Among 12 crystals of space group P-3m1, we search for one with a band gap of 3.03 eV within 0.20 eV, calculating each candidate separately with PBEsol in CP2K 2026.2. All geometries come from an earlier relaxation with r2SCAN. Already available for each candidate is its mean atomic mass, as listed here.

```
candidate   mean atomic mass (u)
LaYAl2O6                    37.8
K3NaTe2O8                   37.4
Ca2SiO4                     24.6
K2IrF6                      42.7
La2YScO6                    50.8
MgSc2HfO6                   38.9
Lu3Sb2S                    133.4
Hf2SeN2                     92.8
SnPb2Se3                   128.3
Y3Sb2S                      90.4
K3NaSe2O8                   30.4
Ca3HfTi2O9                  35.9
```

To guide the choice, we use a trend from earlier results for crystals of space group P-3m1: those with a higher mean atomic mass mostly have a smaller band gap.

To start, we take K3NaSe2O8, which gives 3.89 eV.

To bring the value down, La2YScO6 is calculated (mean atomic mass 50.8 u, higher): 1.69 eV.

A straight line through the last two results puts the target at a mean atomic mass of about 38.4 u. Of the remaining candidates, MgSc2HfO6 (38.9 u) comes nearest and gives 3.13 eV.

Here we have found the crystal in question, and no further run is needed.